Target: a volume per atom of 25.947 Å³ for GeBiSbSe4 (I-4m2), within 0.100 Å³. The pressure is varied. Runs use PET-OMAD-S in UPET 0.3.1. Runs are available only at 0, 2, 4 and 8 GPa.

Starting at 4 GPa gives 24.328 Å³.

The value is too low, and pressure lowers the volume per atom. So 0 GPa comes next. It gives 25.893 Å³.

This is within the tolerance. The search ends.